## Matching a required formation energy within crystals that contain aluminium

The formation energy is to be calculated, candidate by candidate, for 10 crystals that contain aluminium until one matches −3.44 eV/atom within 0.10 eV/atom. All runs use SevenNet-0+D3(BJ) in SevenNet 0.13.0.

Earlier calculations give the volume per atom of each candidate:

<table>
<tr><th>candidate</th><th>volume per atom (Å³)</th></tr>
<tr><td>Al2GaIn4P7 (R3m)</td><td>23.101</td></tr>
<tr><td>LuAlO3 (R3c)</td><td>10.057</td></tr>
<tr><td>ScAl2InO6 (R3)</td><td>10.087</td></tr>
<tr><td>ScAl2BiO6 (P4_2/mcm)</td><td>10.151</td></tr>
<tr><td>AlInSi2O7 (C2/m)</td><td>10.845</td></tr>
<tr><td>YSc3Al4In4N12 (P3m1)</td><td>11.092</td></tr>
<tr><td>Al2GaN3 (Pm)</td><td>10.776</td></tr>
<tr><td>La2ScAlO6 (C2/m)</td><td>12.049</td></tr>
<tr><td>Y3Al2In3N8 (Cm)</td><td>12.333</td></tr>
<tr><td>AlInCu2O4 (P-3m1)</td><td>11.831</td></tr>
</table>

Prior data on crystals that contain aluminium link a larger volume per atom with a higher formation energy in most cases. This relation directs the search.

We start with ScAl2BiO6, which gives −2.68 eV/atom.

To lower the result, the search moves to a smaller volume per atom with LuAlO3 (10.057 Å³), which gives −3.46 eV/atom.

This crystal meets the target of −3.44 eV/atom within the tolerance, so the search stops here.